## Finding the biaxial strain in its plane that gives PdSeO3 (single layer) a chosen film height

The aim is to find the biaxial strain in its plane at which PdSeO3 (single layer) has a film height of 3.868 Å, within 0.010 Å. Each run is a CHGNet 0.3.0 calculation in the chgnet package. Runs can only be done at -1.5, 0, +1.5 and +3 %.

The first run, at 0 %, gives 3.930 Å.

This is above the target, and one run cannot tell which way to move. A second run at +1.5 % gives 3.867 Å.

The target is met at +1.5 %, where the value is 3.867 Å. The search needed two runs.

An interpolation between the runs puts exactly 3.868 Å at about +1.48 %.